Finding the biaxial strain in the (0001) plane that gives CdTe (P3_121) a chosen in-plane stress

In this search, the setting that changes is the biaxial strain in the (0001) plane, and the goal is an in-plane stress of 0.3 GPa for CdTe (P3_121), within 0.1 GPa. All runs use PBE+D3(BJ) in CP2K 2026.2. It helps to keep in mind that the calculations cover just -1.5, -0.75, +0.75 and +1.5 %, and nothing beyond these settings.

At -0.75 %, the starting point, the result is -0.4 GPa. It is known that more stretching needs more tensile stress. Because the result obtained so far is too low, the next run uses +0.75 %, and it yields 0.3 GPa. The target of 0.3 GPa has now been reached closely enough, and the search finishes after two runs.